## SrTiN2 (P4/nmm): the pressure required for a prescribed density

The aim was to find the pressure that brings the density of SrTiN2 (P4/nmm) to 4.87 g/cm³, within a tolerance of 0.03 g/cm³, on the basis of PBEsol calculations carried out in VASP 6.6.1. Runs can be carried out only at 0, 5, 10, 15 and 20 GPa, with no intermediate settings.

The first run, at 0 GPa, gives 4.77 g/cm³. So far the value is too low. It is known that pressure raises the density, and the search therefore continues with 10 GPa, for which we obtain 5.10 g/cm³. The linear estimate based on the last two runs is about 3.0 GPa, and the closest setting that can be used, 5 GPa, gives 4.94 g/cm³. The target of 4.87 g/cm³ lies between the results for the neighbouring settings 0 GPa and 5 GPa, but neither result is within the tolerance. The closer of the two is 5 GPa, with 4.94 g/cm³, and a straight line between the two results reaches the target at about 2.9 GPa.